The question addressed here is which of 16 crystals of two elements has a volume per atom of 10.95 Å³, within 0.30 Å³. The volume per atom is calculated with EAM in LAMMPS 22 Jul 2025, one candidate at a time. For all candidates, the mean atomic mass is available beforehand. The values are as follows.

| candidate | mean atomic mass (u) |
|---|---|
| Ta6W (Fmmm) | 181.36 |
| TiMo7 (P2/m) | 89.94 |
| Fe7W (Im-3m) | 71.84 |
| AlAg3 (I4/mmm) | 87.65 |
| Co2Pd (Immm) | 74.76 |
| AlPd7 (I4/mmm) | 96.49 |
| NiW4 (Fmmm) | 158.81 |
| CoCu4 (I4/m) | 62.62 |
| Zr9Pd11 (I4/m) | 99.58 |
| Zr2Cu (C2/m) | 82.00 |
| Cu2Au (cubic Laves) | 108.02 |
| Co2Ni (CdI2 type) | 58.85 |
| AuPd3 (Fm-3m) | 129.06 |
| CoCu (P2/m) | 61.24 |
| AlAg7 (Fm-3m) | 97.76 |
| AuPt2 (C2/c) | 195.71 |

For crystals of two elements, earlier results indicate that the volume per atom is mostly larger where the mean atomic mass is higher. The choice of the next candidate follows this. A first calculation for Zr2Cu yields 19.51 Å³. As the value exceeds the target, the next candidate is chosen with a lower mean atomic mass. This is CoCu (61.24 u), which yields 11.44 Å³. A straight line through the last two results puts the target at a mean atomic mass of about 59.98 u. Of those left, Co2Ni comes nearest (58.85 u), and it gives 11.07 Å³. This crystal is therefore the one sought, and the search ends.